The share of S replaced by N is sought at which ScS (rock salt) has a lattice parameter a of 4.7983 Å within 0.0300 Å. Each run is an LDA calculation in SIESTA 5.4.2. The accessible settings are limited to 0, 25, 50, 75 and 100 %.

First run: 25 %, with 4.9558 Å. This is too high, and one run does not show which way to go, so a second run follows at 50 %. It gives 4.7977 Å. This meets the target within the tolerance, and no further runs are needed. Exactly 4.7983 Å lies at about 49.9 %, by interpolation between runs.